Calculations with optB88-vdW in CP2K 2026.2 are made for one candidate at a time to find which of 11 crystals that contain titanium has a mean nearest-neighbour distance of 2.5480 Å to within 0.0300 Å.

The mean atomic mass is already known for all candidates and is listed as follows.

| candidate | structure | mean atomic mass (u) |
|---|---|---|
| TiSn3Se3S5 | Pm | 66.77 |
| TiSi3O8 | C2/m | 21.68 |
| ZrTi3O8 | C222 | 30.23 |
| TiSiGe | Fdd2 | 49.53 |
| Ti2TaNbN4 | Pmm2 | 53.20 |
| TiPtSiGe | P2_1 | 85.92 |
| Zr2TiN3 | P-3m1 | 45.39 |
| TiSi | rock salt | 37.98 |
| TiPd | CsCl type | 77.14 |
| Hf3Ti2TaN6 | C2/m | 74.68 |
| ZrTiPb2O6 | P4mm | 64.95 |

Among crystals that contain titanium, a higher mean atomic mass has mostly gone with a larger mean nearest-neighbour distance in earlier results, and the search uses this to choose the next candidate.

Starting with Zr2TiN3, the calculated mean nearest-neighbour distance is 2.2341 Å. Below target. The next candidate, ZrTiPb2O6, has a higher mean atomic mass of 64.95 u and returns 2.0940 Å. Against the rule of thumb, the result for ZrTiPb2O6 increased the distance to the target. Mean atomic mass does not account for everything, so further candidates are calculated. Since the result is below target, TiPtSiGe is chosen for its higher mean atomic mass of 85.92 u. It gives 2.5560 Å. The value agrees with 2.5480 Å within tolerance, which identifies this crystal as the one being searched for.